Consider 12 crystals with the wurtzite structure. Using G0W0@PBE in ABINIT 10.8.3, we calculate the band gap candidate by candidate until one reaches 3.41 eV within 0.20 eV. We start from structures that had already been relaxed with PBEsol.

Each candidate is listed below together with its mean atomic mass, which is known beforehand.

```
candidate  mean atomic mass (u)
LiBr                         43
CdTe                        120
MgS                          28
BeTe                         68
MgO                          20
CdSe                         96
BP                           21
ZnS                          49
ZnSe                         72
BAs                          43
CdS                          72
LiCl                         21
```

For crystals with the wurtzite structure, earlier results indicate that mean atomic mass and band gap mostly run against each other. A higher mean atomic mass tends to mean a smaller value of band gap, and we let this steer the search. The search opens with BeTe, whose band gap is 3.10 eV. We are below the target and therefore move to a lower mean atomic mass. For ZnS, at 49 u, we find 3.41 eV. With this result the search ends, since the crystal matches the target of 3.41 eV.